The question is at which biaxial strain in the (001) plane the in-plane stress of AuPdPb4 (I422) reaches −1.293 GPa, within 0.200 GPa. I answered it with r2SCAN calculations in VASP. Only -2.4, -1.2, +1.2 and +2.4 % are available as settings for the runs, so intermediate values can't be checked directly.

I started at −2.4 % and got −1.670 GPa. As the value is too low and more stretching needs more tensile stress, the search shifts to +1.2 %. That run gave 0.871 GPa. With the target bracketed by −2.4 % and +1.2 %, the next setting is −1.2 %, between them. That gives −0.878 GPa. That's where the search stops, with no setting inside the tolerance. The target, −1.293 GPa, lies between what −2.4 % and −1.2 % give, and those two are neighbours. −2.4 % is the closer of the pair at −1.670 GPa, and linear interpolation puts the crossing near −1.8 %.

For reference, this table lists every run from above in the order they were done.

| strain (%) | in-plane stress (GPa) |
|---|---|
| −2.4 | −1.670 |
| 1.2 | 0.871 |
| −1.2 | −0.878 |